# Finding the wanted ionisation energy among films that contain oxygen

Goal: among 9 films that contain oxygen, one with an ionisation energy of 3.49 eV, within 0.09 eV. The ionisation energy is calculated per candidate with PBE in the unnamed plane-wave code.

Known values of the mean nearest-neighbour distance from earlier calculations are given for all candidates in the table below.

| candidate | crystal structure | film | mean nearest-neighbour distance (Å) |
|---|---|---|---|
| MoPbO4(001) | I4_1/a | 6.2 Å | 1.8993 |
| LaAgO2(11-20) | P6_3/mmc | 7.7 Å | 2.1035 |
| Ta2O5(010) | Pmmn | 13.1 Å | 1.9159 |
| RbLuSO(11-20) | R3m | 7.4 Å | 2.3876 |
| CoAgO2(11-20) | P6_3/mmc | 5.8 Å | 1.9154 |
| Y2O3(0001) | R-3c | 10.1 Å | 2.1742 |
| AlInCu2O4(11-20) | P-3m1 | 6.2 Å | 1.8670 |
| AlInO3(11-20) | R3c | 10.4 Å | 1.9222 |
| HfO2(100) | P4_2/nmc | 10.8 Å | 2.0373 |

For films that contain oxygen, earlier results link a larger mean nearest-neighbour distance to a lower ionisation energy in most cases. The choice of candidates follows this rule. We start with AlInO3(11-20) and obtain an ionisation energy of 6.60 eV. Since the value is above the target, the next choice is Y2O3(0001), whose mean nearest-neighbour distance is larger at 2.1742 Å. The result is 3.54 eV. This crystal meets the target of 3.49 eV, and the search stops here.